**Finding the thickness of a film with (10-10) faces that gives ZnTe (wurtzite) the wanted electron affinity**

This search looks for the thickness of a film with (10-10) faces that brings the electron affinity of ZnTe (wurtzite) to 3.618 eV, within 0.020 eV, using PBE in GPAW. Runs are possible only at 3.8, 7.5, 11.3 and 15.1 Å.

Run one is at 7.5 Å and gives 3.506 eV. Too low. With one point the direction is unknown, so the next run is at 15.1 Å, giving 3.703 eV. The results at 7.5 Å and 15.1 Å bracket the target. A run at 11.3 Å, in between, gives 3.615 eV. The search ends with this run, as the result lies within the tolerance.